# Picking one of the crystals that contain sulfur by its band gap

There are 10 crystals that contain sulfur to choose from. The target is a band gap of 1.1 eV, with a tolerance of 0.1 eV. The candidates are calculated one after another with PBEsol in VASP.

Each candidate has a known mean atomic mass. These values are given below.

```json
[
  {"candidate": "ZnS (Pnma)", "mean atomic mass (u)": 48.7},
  {"candidate": "Na2S (antifluorite)", "mean atomic mass (u)": 26.0},
  {"candidate": "Pd2TeS (P-6m2)", "mean atomic mass (u)": 93.1},
  {"candidate": "CdPbS3 (R3c)", "mean atomic mass (u)": 83.2},
  {"candidate": "BaS (rock salt)", "mean atomic mass (u)": 84.7},
  {"candidate": "CuMo7S16 (P1)", "mean atomic mass (u)": 52.0},
  {"candidate": "PbS (P4mm)", "mean atomic mass (u)": 119.6},
  {"candidate": "MgS (rock salt)", "mean atomic mass (u)": 28.2},
  {"candidate": "BiS (P4mm)", "mean atomic mass (u)": 120.5},
  {"candidate": "HgC2S2N2 (C2/m)", "mean atomic mass (u)": 45.2}
]
```

Earlier results for crystals that contain sulfur show a trend. Those with a higher mean atomic mass mostly have a smaller band gap. We use this to guide the choice.

I started with BaS. The calculation gives 2.0 eV. The value lies above the target. A crystal with a higher mean atomic mass is therefore next. This is PbS, at 119.6 u. The result is 0.0 eV. A straight line through the last two results puts the target at a mean atomic mass of about 100.4 u. Of the remaining candidates, Pd2TeS comes nearest, with 93.1 u. It gives 0.0 eV. After three runs, no matching crystal was found. The search rule and the earlier results set the expected mean atomic mass between 84.7 u and 93.1 u. However, no untried candidate has a mean atomic mass in this interval. The nearest result belongs to BaS, with a value of 2.0 eV.